### Setting the density of Mn (Fmmm) through the pressure

For Mn (Fmmm), find the pressure that gives a density of 8.90 g/cm³, within 0.04 g/cm³. Method PBE, program Quantum ESPRESSO. Settings other than 0, 5, 10, 15 and 20 GPa cannot be run.

Start at 0 GPa, giving 8.12 g/cm³.

So far the value is too low. It is known that pressure raises the density, so the next run uses 10 GPa and gives 8.52 g/cm³.

A straight line through the last two runs reaches the target near 19.5 GPa. The nearest available setting is 20 GPa, which gives 8.87 g/cm³.

This lies within tolerance. No further runs are needed.